Which of 12 films that contain molybdenum has a surface energy of 0.7 J/m², within 0.1 J/m²? We calculated the surface energy for one candidate at a time with PBEsol in the unnamed plane-wave code.

Previous calculations provide the mean nearest-neighbour distance for every candidate, listed below.

\begin{tabular}{lrrr}
\hline
candidate & crystal structure & film & mean nearest-neighbour distance (Å) \\
\hline
TaMo3N4(10-10) & P-3m1 & 4.9 Å & 2.0636 \\
Ag2Mo3(100) & C2/m & 20.4 Å & 2.5542 \\
MoP(11-20) & WC type & 8.0 Å & 2.3979 \\
TiMo3N2(010) & Imm2 & 4.2 Å & 2.0719 \\
ZnMoO4(001) & P2/c & 9.7 Å & 1.8125 \\
MoO2(311) & fluorite & 8.9 Å & 1.9882 \\
MoSi2(11-20) & P6\_222 & 6.1 Å & 2.5069 \\
MoSiGe(110) & I4mm & 6.9 Å & 2.5628 \\
HfMoN2(11-20) & P-6m2 & 4.5 Å & 2.0328 \\
WMo2Si6(001) & C222 & 6.6 Å & 2.5175 \\
HfMoCN(11-20) & P3m1 & 4.5 Å & 2.0689 \\
HfTiMo2Si4(100) & C2/m & 12.5 Å & 2.4660 \\
\hline
\end{tabular}

Earlier results for films that contain molybdenum suggest that the surface energy is mostly higher where the mean nearest-neighbour distance is larger, and the search uses this as a guide. The first candidate is WMo2Si6(001), with a surface energy of 2.3 J/m². The result is above the target, so we moved to ZnMoO4(001), whose mean nearest-neighbour distance is smaller at 1.8125 Å. It gives 0.8 J/m². This is the crystal sought, so the search ends here.